Among crystals of space group I-42d, one with the right electronic permittivity

Among 11 crystals of space group I-42d, we look for one whose electronic permittivity is 5.76, give or take 0.10, using r2SCAN in the unnamed plane-wave code to calculate one candidate after another. The table shows the minimum direct gap for every candidate, taken from earlier calculations.

| candidate | minimum direct gap (eV) |
|---|---|
| NaAlS2 | 4.4 |
| AlCuSe2 | 1.5 |
| ZrSe2 | 2.2 |
| HfSe2 | 2.5 |
| NaGaS2 | 3.3 |
| Zn2TeSe | 1.7 |
| Al2GeSe | 1.7 |
| LiInSe2 | 2.1 |
| AlCuS2 | 2.3 |
| GeS2 | 3.1 |
| GeSe2 | 2.2 |

A pattern from earlier results for crystals of space group I-42d helps here: those whose minimum direct gap is larger mostly have an electronic permittivity that is lower. The search starts with HfSe2, whose electronic permittivity turns out to be 5.22. That is too low, so the next candidate should have a smaller minimum direct gap: ZrSe2, at 2.2 eV. It gives 5.73. This is the crystal the search was looking for, found after two runs.